Calculations with PBEsol in GPAW 26.7.0 are used to find the biaxial strain in the (0001) plane at which the effective electron mass of ZrTiPb2O6 (R3m) comes to 1.057 mₑ, allowing a deviation of 0.010 mₑ. It should be understood that results can be obtained solely at -1.6, -0.8, 0 and +0.8 %.

The initial run is made at 0 %. It gives 1.185 mₑ. As the result is too high and its dependence on the setting is not yet known, a second run is carried out at −1.6 %. The value obtained is 1.064 mₑ. The target is reached at −1.6 %, with 1.064 mₑ. A total of two runs was needed.